The task was to find which of 15 films with (010) faces had an ionisation energy of 6.89 eV, within 0.20 eV. The ionisation energy was calculated with PBE+D3 in CP2K for one candidate at a time. The calculations started from crystal structures that had been relaxed with PBE.

Earlier calculations had given the band gap for every candidate. The values were as follows.

```
candidate             crystal structure                     film  band gap (eV)
KSb(010)                         P2_1/c                    7.1 Å           0.21
Bi3SbTe5Se(010)                      Cm                    4.3 Å           1.47
SiCO4(010)                           Cc                    7.8 Å           5.59
BaSeS(010)                           Cc                    9.9 Å           1.14
GaInAsP(010)                         Cm                   10.3 Å           1.07
CuSbS2(010)                        Pnma                    3.8 Å           0.77
Al5Ga5In5Sb6As9(010)                  –  10 Å, Sb at the surface           0.28
Al5Ga5In5As9P6(010)                   –   10 Å, P at the surface           0.82
AlGaInAs3(010)                        –  10 Å, As at the surface           0.80
Cd3HgSe2S2(010)                      Cm                    6.5 Å           1.61
GaInS3(010)                          Cm                    3.8 Å           2.22
CuBiTeSe(010)                    Pmc2_1                    8.7 Å           0.16
SiO2(010)                        Pna2_1                    7.1 Å           3.87
Ge2SnN4(010)                     P2_1/m                    6.4 Å           0.56
AlGa3Bi2As2(010)                     Cm                   10.8 Å           0.44
```

Among films with (010) faces, earlier results indicated that the ionisation energy was mostly higher where the band gap was larger. The search was guided by this.

First, KSb(010) was calculated, giving an ionisation energy of 3.13 eV. The result was below the target, and we moved to a larger band gap with SiCO4(010) (5.59 eV), which gave 8.54 eV. The last two results, joined by a straight line, suggested a band gap of about 3.95 eV. The next run was therefore for SiO2(010), at 3.87 eV, and gave 8.11 eV. With the result too high, we chose Cd3HgSe2S2(010), whose band gap of 1.61 eV was smaller. Its calculation gave 5.84 eV. From the last two results, a linear estimate pointed to a band gap of about 2.66 eV. Among the remaining candidates, GaInS3(010) was closest, with 2.22 eV, and its result was 6.20 eV. No crystal was found. The guiding rule, together with the values obtained so far, narrowed the expected band gap to the range from 2.22 eV to 3.87 eV, yet no candidate left untried lay within it. The nearest value came from GaInS3(010), which gave 6.20 eV.